The pressure that gives Pt2Si (I4/mmm) a chosen volume per atom

The task is to find a pressure for Pt2Si (I4/mmm). At that pressure, the volume per atom should be 14.91 Å³, within 0.02 Å³. Calculations with PBEsol in the unnamed code answer this. The settings at which a calculation may be performed are restricted to 0, 2, 4, 6 and 8 GPa.

At 0 GPa, the first run yields 15.29 Å³.

So far the result was too high. It is known that pressure lowers the volume per atom. That pointed to 4 GPa as the next setting. The run gave 15.04 Å³.

The last two runs give a straight line. That line hits the target at roughly 6.1 GPa. So the next run is at 6 GPa. It yields 14.92 Å³.

This result is within the tolerance. In total the search used three runs.